We look for the strain along [100] under uniaxial stress at which ScInN2 (P4/mmm) has a volume per atom of 11.846 Å³ (to within 0.005 Å³), using PBEsol in VASP. Runs can be performed at -1.5, -1, -0.5 and 0 %, but not at any intermediate setting.

At 0 %, the first result is 11.940 Å³.

The result so far is too high. Since stretching a crystal usually gives it more volume, we move to −0.5 %, which gives 11.908 Å³.

A straight line through the last two runs reaches the target at about −1.47 %. The nearest available setting, −1.5 %, gives 11.845 Å³.

That result meets the target of 11.846 Å³ within the tolerance, and we stop after three runs.